## Selecting among crystals of four elements by formation energy

Task: find which of 15 crystals of four elements has a formation energy of -2.654 eV/atom, within 0.100 eV/atom. Formation energy is calculated one candidate at a time with r2SCAN in VASP 6.6.1. The candidates and their mean nearest-neighbour distances, from earlier calculations:

```
candidate    structure  mean nearest-neighbour distance (Å)
In4As2PN           I-4                               2.3587
Zr5HfCN5            Cm                               2.2789
Ti2PdPtSi2      Pmn2_1                               2.4787
GeBi2Te2Se2      I-4m2                               2.9210
ZrHf2SiO8        P-42m                               1.8927
ZnCd2Hg3Te6         P1                               2.7614
Ag4TeSe2S3        C2/m                               2.6605
NaAuC2N2           R-3                               1.5241
Ti4AlSiC2        P-6m2                               2.2772
ZrHfSi2O8         Amm2                               1.8535
Mg7Te5SeS           Cm                               2.6530
Ba2Cu2AsP        P-6m2                               2.7595
ScTaPb2O6        Fm-3m                               2.1699
Sc3Al2BN6         Amm2                               1.8499
Na2TaNbO6        Fm-3m                               2.1369
```

Earlier results for crystals of four elements show that those with a larger mean nearest-neighbour distance mostly have a higher formation energy. This guides the choice of the next candidate. Starting with Mg7Te5SeS, the calculated formation energy is -1.177 eV/atom. The value is too high. Na2TaNbO6, whose mean nearest-neighbour distance is smaller at 2.1369 Å, gives -2.835 eV/atom. The last two results, joined by a straight line, point to a mean nearest-neighbour distance of about 2.1932 Å. Next is ScTaPb2O6 (2.1699 Å): -2.609 eV/atom. That meets the target within the tolerance. This crystal is the one sought, and the search ends here.